Task: among 11 crystals that contain boron, find one with a band gap of 2.588 eV, within 0.200 eV. Each candidate is calculated in turn with B3LYP in VASP. The crystal structures were relaxed beforehand with a different method, PBE. For every candidate, the mean atomic mass is already available:

| candidate | structure | mean atomic mass (u) |
|---|---|---|
| B2PN | R3m | 16.7 |
| AlGaBN3 | P3m1 | 24.9 |
| GaBSbN3 | P3m1 | 40.7 |
| Sc2InBN4 | P3m1 | 33.9 |
| BPO4 | P3_121 | 17.6 |
| Al2BSb2As | P3m1 | 63.9 |
| ScBN2 | Pna2_1 | 20.9 |
| Al4B4Sb5As3 | P3m1 | 61.5 |
| Al3BAs4 | Pm | 48.9 |
| GaInBN3 | P3m1 | 39.6 |
| BAs | zinc blende | 42.9 |

Earlier results for crystals that contain boron help here. In these, the band gap is mostly smaller when the mean atomic mass is higher. The first candidate is Al2BSb2As. Its band gap comes out as 1.239 eV. This is too low, so we need a lower mean atomic mass. Al3BAs4 has 48.9 u. Its result is 1.796 eV. A straight line through the last two results puts the target at a mean atomic mass of about 27.6 u. Of those left, AlGaBN3 comes nearest, with 24.9 u. It gives 4.758 eV. The last two results give a straight line. The target lies at a mean atomic mass of about 42.5 u. Of the candidates left, BAs is closest (42.9 u). It gives 2.518 eV. This is the crystal we were looking for.